We look for the biaxial strain in the (010) plane at which Si7Ge (Cm) has a density of 2.663 g/cm³. A deviation of up to 0.006 g/cm³ is accepted. Each run is a MACE-MPA-0 calculation with MACE. The list of possible settings is fixed: -1.6, -0.8, 0, +0.8 and +1.6 %. Runs at other settings are not possible.

The first run, at 0 %, gives 2.691 g/cm³. The last result is too high. The relevant physics is that stretching a crystal usually lowers its density. +0.8 % lies on the side this suggests. Its result is 2.661 g/cm³. That is within the tolerance of the target. The search ends here. For exactly 2.663 g/cm³, interpolation gives a setting of about +0.747 %.